This search runs through 9 crystals that contain gold one by one. It stops at a density of 4.28 g/cm³, within 0.40 g/cm³. All calculations use EAM in LAMMPS.

Each candidate's mean atomic mass is listed below. No calculation is needed for it.

```
candidate   structure  mean atomic mass (u)
Au3Pd            C2/m                   174
TaAu3           Fm-3m                   193
AgAu5            C2/m                   182
FeCo2Ni4Au       Pmm2                    76
AgAuPt2          Pmm2                   174
Zr4CoAu          I422                   103
Mg5Au             R32                    53
Ag3Au5         I4/mmm                   164
CuAu             Amm2                   130
```

Earlier results for crystals that contain gold show a trend. Those with a higher mean atomic mass mostly have a higher density. This guides the choice.

The opening candidate, CuAu, yields 14.29 g/cm³.

That is too high. The next candidate has a lower mean atomic mass: Mg5Au, at 53 u. It gives 4.15 g/cm³.

This is the crystal sought. The search ends.